The search covers 9 crystals of space group P-6m2. Its aim is a formation energy of −2.356 eV/atom, within 0.100 eV/atom. Each step is one calculation with PBEsol in the unnamed plane-wave code. The mean nearest-neighbour distance of every candidate is known from earlier calculations. It is listed below.

| candidate | mean nearest-neighbour distance (Å) |
|---|---|
| LaYO3 | 2.3221 |
| Mg4Se3S | 2.5722 |
| TiTaRu2 | 2.6206 |
| Co2Pt2SiGe | 2.4499 |
| LaCeCu2Sn2 | 2.8068 |
| Mn3Fe3Sn2 | 2.4946 |
| Ca6InAg | 3.4416 |
| Sc2AgAuO4 | 2.0555 |
| YSc2AlO6 | 2.0133 |

The choice of candidate follows a rule for crystals of space group P-6m2. In earlier results, a larger mean nearest-neighbour distance mostly came with a higher formation energy. The search starts with TiTaRu2. The result is −0.119 eV/atom. The target is lower. Hence Sc2AgAuO4 is tried, whose mean nearest-neighbour distance is smaller at 2.0555 Å. Its value is −2.293 eV/atom. This crystal is the one that was looked for.